A search among films that contain ruthenium for a target density of states near the Fermi level

The question considered here is which of 15 films that contain ruthenium reaches a density of states near the Fermi level of 0.685 states/eV per atom to within 0.050 states/eV per atom. Calculations in the unnamed plane-wave code with PBE address it, candidate by candidate. Previous calculations have established the mean nearest-neighbour distance of each candidate. The table below presents these values.

| candidate | crystal structure | film | mean nearest-neighbour distance (Å) |
|---|---|---|---|
| Ru4Si2GePb(100) | – | 10 Å, Pb at the surface | 2.46 |
| FeCo5Ru(100) | – | 8 Å, Ru at the surface | 2.44 |
| Zr3VRu3Si2(10-10) | P-62m | 17.2 Å | 2.60 |
| RuMo(110) | CsCl type | 6.6 Å | 2.62 |
| NiPtRu2(010) | C2/m | 8.1 Å | 2.54 |
| NiRu3(110) | Cmc2_1 | 9.0 Å | 2.53 |
| ZrNiRuSi2(100) | I-4m2 | 7.7 Å | 2.41 |
| Ru3W3Se2O10(100) | – | 10 Å, Se at the surface | 2.00 |
| Ru4Si2GeSn(100) | – | 10 Å, Sn at the surface | 2.46 |
| Al3Ru5Ge2(110) | – | 11 Å, Ge at the surface | 2.59 |
| Co5NiRu(010) | Cm | 3.8 Å | 2.35 |
| Na2CoRuO4(010) | C2/m | 7.6 Å | 2.04 |
| TiRuO4(100) | P-42_1m | 9.3 Å | 1.87 |
| RuBiO3(11-20) | R3c | 8.7 Å | 2.06 |
| Ni2PtRu(100) | – | 9 Å, Ru at the surface | 2.56 |

The choice of candidates draws on earlier results for films that contain ruthenium, which indicate that a larger mean nearest-neighbour distance mostly goes together with a higher density of states near the Fermi level.

1. Starting with Ru4Si2GePb(100), the calculated density of states near the Fermi level is 0.842 states/eV per atom.
2. Since the result exceeds the target, the next candidate is chosen with a smaller mean nearest-neighbour distance. This is Co5NiRu(010), with a mean nearest-neighbour distance of 2.35 Å, and its calculation yields 1.567 states/eV per atom.
3. With Co5NiRu(010), the result diverged from the target in spite of the rule of thumb, which suggests that more than the mean nearest-neighbour distance is involved. Since the result exceeds the target, the next candidate is chosen with a smaller mean nearest-neighbour distance. This is TiRuO4(100), with a mean nearest-neighbour distance of 1.87 Å, and its calculation yields 0.696 states/eV per atom.

The deviation from the target lies within the tolerance. This crystal is accordingly the one sought, found after three runs.